A target formation energy among crystals that contain titanium

Among 14 crystals that contain titanium, one with a formation energy of -0.847 eV/atom is sought, within 0.100 eV/atom. The formation energy comes from PBEsol runs in the unnamed code, one candidate after the other.

Known values of the volume per atom, from earlier calculations:

| candidate | volume per atom (Å³) |
|---|---|
| TiMoC2 (P3m1) | 11.531 |
| Zr2Ti2SiGe (Amm2) | 17.586 |
| Ti4Co4Sb3As (P-43m) | 15.864 |
| Ti4Co4SbAs3 (P-43m) | 14.737 |
| Ti2WSi2 (P4/mbm) | 14.423 |
| ZrTi3Si4 (Pmmm) | 14.964 |
| Sr2TiMoO6 (I4/m) | 12.049 |
| La2TiNiO6 (Fm-3m) | 11.604 |
| TiTaSi (P3m1) | 16.199 |
| PbTiO3 (cubic perovskite) | 12.041 |
| HfTi2C2N (I4mm) | 10.553 |
| Lu2Ti2O7 (Fd-3m) | 11.239 |
| ZrHf2TiSi4 (Pm) | 16.328 |
| TiNbCr2O8 (Cmmm) | 10.227 |

Among crystals that contain titanium, a larger volume per atom has mostly gone with a higher formation energy in earlier results. The choice follows this trend.

ZrTi3Si4 comes first. Its formation energy is -0.609 eV/atom. That is too high, so the next candidate has a smaller volume per atom: Ti4Co4SbAs3, at 14.737 Å³. It gives -0.833 eV/atom. A match. Search finished after two runs.